### Determination of the pressure at which ScTaO4 (P-4m2) attains a given lattice parameter c

The question to be answered is at which pressure the lattice parameter c of ScTaO4 (P-4m2) reaches 5.1676 Å, within 0.0030 Å. It is answered by calculations with r2SCAN in VASP 6.6.1. Calculations can be carried out at the following settings only: 0, 1.5, 3 and 4.5 GPa.

At 3 GPa, the calculation yields 5.1462 Å. The next setting is fixed by the observation that pressure usually shortens the lattice parameters. As the present value is too low, the run is made at 1.5 GPa. It gives 5.1662 Å. The result agrees with the target within the tolerance, so the search is stopped after two runs.